For In2CdSe4 (P-42m), the shear strain between [110] and [001] that gives a band gap of 0.638 eV within 0.010 eV is determined with LDA, using GPAW. Runs are possible only at the following settings: 0, +2.25, +4.5 and +6.75 %.

The first run, at 0 %, gives 0.831 eV. +4.5 % was chosen next and gave 0.717 eV. It was selected because the first run, made at an extreme setting, gave a value that was too high, which leaves only the settings on one side.

A straight-line estimate through the last two points gives about +7.6 %. The nearest available setting is +6.75 %, and it yields 0.637 eV. The target of 0.638 eV is thereby met within the tolerance. No further runs are needed.